Which strain along [0001] under uniaxial stress gives Sc4ZnGa2Ru (R-3m) a mean nearest-neighbour distance of 2.731 Å, within 0.004 Å? Calculations with PET-OMAD-S, carried out in UPET, settle this. No settings other than -2.25, -1.5, -0.75 and 0 % can be run.

A first run at 0 % gives 2.781 Å. So far the value is too high. The relevant fact is that stretching a crystal usually moves its atoms apart. Accordingly, -1.5 % is tried next. Its result is 2.744 Å. A straight line through the last two runs reaches the target at about -2.03 %. The nearest available setting is -2.25 %, which gives 2.724 Å. The settings -2.25 % and -1.5 % are neighbours, and their results enclose the target of 2.731 Å. Both fall outside the tolerance. Of the two, -2.25 % is closer, with 2.724 Å. The target would be reached at about -1.99 % on a straight line between them.

The table below lists all runs described above. They appear in the order in which they were made.

```
strain (%)  mean nearest-neighbour distance (Å)
0                                         2.781
-1.5                                      2.744
-2.25                                     2.724
```